The task in this entry is to find the pressure at which the lattice parameter a of Mg2SeS (P3m1) comes to 4.0646 Å, with a tolerance of 0.0060 Å. I use PBE in VASP. Calculations can be done at 0, 2, 4 and 6 GPa and at no other settings.

The first run, at 0 GPa, gives 4.1498 Å. I next try 4 GPa, because the current value is too high and pressure usually shortens the lattice parameters. The run gives 4.0621 Å. The result falls inside the tolerance, and I stop the search at this point. The runs, interpolated, place the exact value 4.0646 Å near 3.89 GPa.